The density of RbCd4As3 (R-3m) is to be brought to 5.572 g/cm³, within 0.030 g/cm³, by choosing the share of As replaced by P. Calculations use PBE in VASP. Only the settings 0, 16.7, 50, 83.3 and 100 % are available for calculation.

Starting at 16.7 %, the result is 5.495 g/cm³. Too low a value results. A second run at 0 % is made to find the direction and gives 5.586 g/cm³. The target is met within the tolerance. The search ends with this run. An interpolation between the runs gives about 2.6 % for exactly 5.572 g/cm³.